**The biaxial strain in the (001) plane needed for a chosen strain normal to the plane in ZnCdFeNi (Pmm2)**

The question is at which biaxial strain in the (001) plane the strain normal to the plane of ZnCdFeNi (Pmm2) reaches 3.4 %, within 0.3 %. We answer it with MACE-MPA-0 calculations in MACE 0.3.16. Only -2.4, -1.2, +1.2 and +2.4 % are possible settings for a run here.

Starting from -1.2 %, we obtain 1.6 %. We are too low at the moment. We know that a crystal that is stretched in a plane usually gets thinner across it. That points to -2.4 %, which gives 3.4 %. That meets the target: -2.4 %, with 3.4 %, after two runs.